A prescribed density for HfTi3O8 (C2/m) and the biaxial strain in the (001) plane required to reach it

It is asked at which biaxial strain in the (001) plane the density of HfTi3O8 (C2/m) reaches 5.48 g/cm³, within 0.01 g/cm³. The question is answered by calculations with PBE in GPAW. The settings open to calculation are restricted to 0, +1.2, +2.4 and +3.6 %.

A first calculation is made at 0 %, giving 5.55 g/cm³. The value obtained so far is too high. Since stretching a crystal usually lowers its density, the next run is made at +2.4 %, which gives 5.45 g/cm³.

A straight line drawn through the last two points meets the target at about +1.7 %. The next run is carried out at the nearest available setting, +1.2 %, with the result 5.50 g/cm³. The target of 5.48 g/cm³ lies between the results for the neighbouring settings +1.2 % and +2.4 %, but neither result falls within the tolerance. The closest is obtained at +1.2 %, with 5.50 g/cm³. A linear interpolation between the two results reaches the target at about +1.7 %.